Our question is at what biaxial strain in the (0001) plane the in-plane stress of SnS2 (CdI2 type) reaches 2.5 GPa, allowing a tolerance of 0.3 GPa. To answer it, we run calculations with optB86b-vdW in VASP. Only -2, -1, +1 and +2 % are available as settings for the runs, and any answer must be chosen from among them.

To get started, we calculate at -2 % and obtain -3.1 GPa.

Since the result so far is too low and since more stretching needs more tensile stress, the sensible next step is +1 %. Running it gives 1.4 GPa.

The last two runs define a straight line that crosses the target at around +1.7 %. At +2 %, the closest setting to that, the result is 2.6 GPa.

That result is close enough to the target, 2.5 GPa, and the search ends after three runs.